### Tuning the volume per atom of Na3Sb (P6_3/mmc) through the biaxial strain in the (0001) plane

We want to find the biaxial strain in the (0001) plane at which the volume per atom of Na3Sb (P6_3/mmc) reaches 28.331 Å³, within 0.100 Å³. To answer this, we run rSCAN calculations in GPAW. Calculations can be run only at the settings -2, -1, 0, +1 and +2 %.

The first run, at 0 %, gives 29.427 Å³.

The result is too high. Physics helps with the next choice here: stretching a crystal usually gives it more volume. Following this, we move to -2 %, which gives 28.360 Å³.

Since this falls within the tolerance, the search ends after two runs.